Among 9 crystals of the CdI2 type, the aim is one with a density of states near the Fermi level of 0.30 states/eV per atom, give or take 0.01 states/eV per atom. The density of states near the Fermi level is calculated with PBE+D3(BJ) in the unnamed code for one candidate after another.

Previous calculations supply the mean nearest-neighbour distance for all of the candidates, collected here.

| candidate | mean nearest-neighbour distance (Å) |
|---|---|
| TiCl2 | 2.46 |
| NbO2 | 2.07 |
| TiTe2 | 2.75 |
| HfTe2 | 2.87 |
| IrS2 | 2.36 |
| TaS2 | 2.47 |
| NbS2 | 2.47 |
| NbTe2 | 2.79 |
| NbSe2 | 2.60 |

Previous results offer a hint for crystals of the CdI2 type: where the mean nearest-neighbour distance is larger, the density of states near the Fermi level is mostly lower. The search starts with TiCl2, which gives 0.66 states/eV per atom. Too high, then. Next is HfTe2, whose mean nearest-neighbour distance of 2.87 Å is larger, and it yields 0.30 states/eV per atom. This is the crystal the search was looking for, found after two runs.